This brief records a search for the strain along [010] under uniaxial stress that brings the mean nearest-neighbour distance of PdPtSe3S (P2_1) to 2.3751 Å, to within 0.0005 Å, using rev-vdW-DF2 as implemented in VASP 6.6.1. Results can be obtained at -3, -1.5, 0, +1.5 and +3 %. Intermediate or additional settings are not available.

The first run, at 0 %, gives 2.3782 Å.
At this stage the result is too high. It is known that stretching a crystal usually moves its atoms apart. The search therefore moves to -3 %, where the value is 2.3732 Å.
A linear estimate from the last two results places the target near -1.9 %. At -1.5 %, the closest setting available, the value is 2.3749 Å.
The value is sufficiently close to the target of 2.3751 Å, and the search is complete after three runs.

For reference, every run from the preceding account is given below in the sequence in which it was made.

| strain (%) | mean nearest-neighbour distance (Å) |
|---|---|
| 0 | 2.3782 |
| -3 | 2.3732 |
| -1.5 | 2.3749 |